## Among crystals of four elements: a crystal with a target formation energy

Among 11 crystals of four elements, the one with a formation energy of −0.5862 eV/atom, within 0.0800 eV/atom, is sought. The formation energy is calculated for one candidate at a time, with PBE+D3 in GPAW.

For each candidate, volume per atom has already been calculated. The results are given in the table.

```
candidate          volume per atom (Å³)
Zn2CdHgS4 (P3m1)                   22.3
Li3AlGa2O6 (C2/m)                   8.3
Zn2HgTe2Se (P3m1)                  28.4
AlBPN (R3m)                        11.5
CsKMg2F6 (Fm-3m)                   14.3
InBPN (R3m)                        13.9
Zn4Te2SeS (P-42m)                  24.5
AlGaIn2S6 (R3)                     20.0
Ga4Bi2SbP (I-42m)                  28.3
MgZnSbI (P3m1)                     34.1
Li2ZnGe2O6 (P2)                    14.6
```

It has been found for crystals of four elements that, where the volume per atom is larger, the formation energy is mostly higher as well. This guides the search.

1. First, AlGaIn2S6 is calculated. The result is −0.7592 eV/atom.
2. This is too low. So a crystal with a larger volume per atom is taken next: Zn2CdHgS4, with 22.3 Å³. It gives −0.6536 eV/atom.

The crystal sought has therefore been found.